# Search over biaxial strain in the (001) plane for a set mean nearest-neighbour distance in Zr2TaNbN4 (Pmm2)

Target: a mean nearest-neighbour distance of 2.2227 Å for Zr2TaNbN4 (Pmm2), within 0.0008 Å. The setting varied is biaxial strain in the (001) plane, and each run uses PBEsol in CP2K. Calculations are restricted to -1, 0, +1 and +2 %, with no values in between.

First run: 2.2010 Å at −1 %. With the result too low and given that stretching a crystal usually moves its atoms apart, the search moves to +1 %: 2.2210 Å.

The last step helped but did not reach the target. The next run, at +2 %, gives 2.2250 Å. The target of 2.2227 Å sits between the results for +1 % and +2 %, two neighbouring settings, and neither is close enough. +1 % gives the nearer value, 2.2210 Å. A linear fit between the two suggests about +1.4 %.